### Locating a wanted effective electron mass among crystals with the rock-salt structure

Among 13 crystals with the rock-salt structure, the search looks for an effective electron mass of 0.40 mₑ, within 0.01 mₑ. Each candidate receives its own calculation with PBEsol in Quantum ESPRESSO. Each candidate already has a calculated minimum direct gap from earlier work, listed here:

```
candidate  minimum direct gap (eV)
SrTe                          2.33
InCl                          1.03
SrO                           3.27
RbI                           3.79
CaSe                          2.84
SrS                           2.77
CsH                           2.07
TlBr                          1.81
AgCl                          3.06
KF                            6.19
CaO                           3.92
BaSe                          2.03
KCl                           5.11
```

Among crystals with the rock-salt structure, a larger minimum direct gap mostly goes with a larger effective electron mass, according to earlier results. The search uses this to choose candidates.

1. The first candidate is SrO. Its effective electron mass is 0.50 mₑ.
2. The result exceeds the target. The search moves to a smaller minimum direct gap and takes TlBr (1.81 eV), which gives 0.29 mₑ.
3. By a linear estimate, the target corresponds to a minimum direct gap of about 2.57 eV. Of the candidates left, SrS with 2.77 eV comes closest and returns 0.40 mₑ.

This matches the target of 0.40 mₑ, and the search ends after three runs.